At which strain along [100] under uniaxial stress does the minimum optical phonon frequency of BN (Fmm2) reach 624.23 cm⁻¹? We allow a tolerance of 0.90 cm⁻¹ and find the answer with GFN1-xTB calculations in tblite. It helps to know from the start that runs are possible only at -2.4, -1.2, 0, +1.2 and +2.4 % and at no setting in between.

To start, we run the calculation at -1.2 %. It gives 630.16 cm⁻¹.

This is too high. From one run alone we cannot tell which way to move, so a second run is made at 0 %. It gives 635.28 cm⁻¹.

A linear estimate from the last two runs puts the target at about -2.6 %. The nearest setting we can use is -2.4 %, which gives 624.39 cm⁻¹.

We have reached 624.23 cm⁻¹ within the tolerance, and the search ends here.